We look for the biaxial strain in its plane that gives GeSe (single layer) a band gap of 1.220 eV, within 0.020 eV. Each run is a PBE calculation in FLEUR MaX-R8.1. Only the settings -2, -1, 0, +1 and +2 % can be used for the runs.

First we calculate at 0 %. This gives 1.144 eV. This falls short of the target. One point is not enough to choose a direction. At -2 % we get 0.804 eV. We went the wrong way. A run on the other side, at +2 %, gives 1.272 eV. The results at 0 % and +2 % bracket the target. Next we run at +1 %, between the two. It gives 1.208 eV. That meets the target of 1.220 eV. No more runs are needed. By interpolation between the runs, the value 1.220 eV lies at about +1.19 %.